## Volume per atom of SiC (wurtzite) as a function of biaxial strain in the (0001) plane

Calculations with PET-OMat-S in UPET 0.3.1 locate the biaxial strain in the (0001) plane that brings the volume per atom of SiC (wurtzite) to 10.20 Å³, within 0.03 Å³. Results are available solely for -1.5, -0.75, 0, +0.75 and +1.5 %.

Run one, at 0 %, gives 10.50 Å³. With the current value too high, the search moves to -0.75 %, because stretching a crystal usually gives it more volume. This setting gives 10.36 Å³. A linear estimate places the target at about -1.61 %. The run at the nearest setting, -1.5 %, yields 10.21 Å³. As this lies within the tolerance, no further runs are needed. The search took three runs.

All runs are summarized below in the order in which they were carried out.

| strain (%) | volume per atom (Å³) |
|---|---|
| 0 | 10.50 |
| -0.75 | 10.36 |
| -1.5 | 10.21 |